Searching carbon vacancies for a wanted defect formation energy

Using PET-OMAD-S in UPET, we calculate the defect formation energy of 11 carbon vacancies, one at a time, until we find one at 1.297 eV within 0.100 eV.

Earlier calculations give us a starting point: the maximum shift of a host atom of each candidate, shown in the table below.

| candidate | crystal structure | defect | max. shift of a host atom (Å) |
|---|---|---|---|
| Zr2HfAlC4 | Pmmm | C vacancy (next to 2 Al, 2 Hf and 2 Zr), cell of 31 atoms | 0.23 |
| TaSiC2 | P6_3mc | C vacancy (3-fold site), cell of 31 atoms | 0.40 |
| Zr2HfCN2 | Immm | C vacancy, cell of 29 atoms | 0.08 |
| Al8Si3C3 | Cm | C vacancy (site 3 of 3), cell of 27 atoms | 0.58 |
| TaNb2C3 | I4/mmm | C vacancy (next to 5 Nb and 1 Ta), cell of 29 atoms | 0.13 |
| HfTaC2 | R-3m | C vacancy (next to 6 Hf), cell of 31 atoms | 0.05 |
| MoSiC2 | P-4m2 | C vacancy, cell of 31 atoms | 0.29 |
| MoSi4C5 | R3m | C vacancy (site 4 of 5), cell of 39 atoms | 0.10 |
| HfTi2CN2 | P3m1 | C vacancy, cell of 23 atoms | 0.09 |
| TiNbAlC | P-3m1 | C vacancy (next to 6 Ti), cell of 31 atoms | 0.06 |
| NbVC2 | R-3m | C vacancy, cell of 27 atoms | 0.16 |

Earlier results show that, for carbon vacancies, the defect formation energy is mostly lower where the maximum shift of a host atom is larger. This is the rule we use to pick candidates.

First up is the C vacancy in Al8Si3C3. Its defect formation energy is 1.084 eV.

That is too low, so next we take a crystal with a smaller maximum shift of a host atom: the C vacancy in TaSiC2, whose maximum shift of a host atom is 0.40 Å. It gives 1.292 eV.

This is the crystal that meets the target, found after two runs.